## Finding the biaxial strain in the (001) plane that gives HfTa2Nb4N7 (Cm) its wanted mean nearest-neighbour distance

At which biaxial strain in the (001) plane does the mean nearest-neighbour distance of HfTa2Nb4N7 (Cm) reach 2.1799 Å, within 0.0004 Å? Calculations with PET-MAD-S 1.6 in UPET answer this. Only the settings -0.5, 0, +0.5 and +1 % are available for a run, and the search stays within them.

We start at 0 % and obtain 2.1747 Å. So far the value is too low. We know that stretching a crystal usually moves its atoms apart. This points to +1 % as the next setting, and it yields 2.1801 Å. This meets the target of 2.1799 Å within the tolerance, after two runs in total.